The aim here is to find the biaxial strain in the (0001) plane at which Ba2LaTaO6 (R-3) has a volume per atom of 16.60 Å³, to within 0.03 Å³, using PBE in SIESTA 5.4.2. Runs are only possible at the following settings: 0, +1, +2 and +3 %.

Our first run is at +2 % and gives 16.97 Å³. It is well established that stretching a crystal usually gives it more volume. With the current value too high, the sensible next choice is +1 %, and it yields 16.77 Å³. A straight line through the last two runs reaches the target at about +0.2 %. The nearest available setting is 0 %, which gives 16.59 Å³. That is within the tolerance, so the search stops here.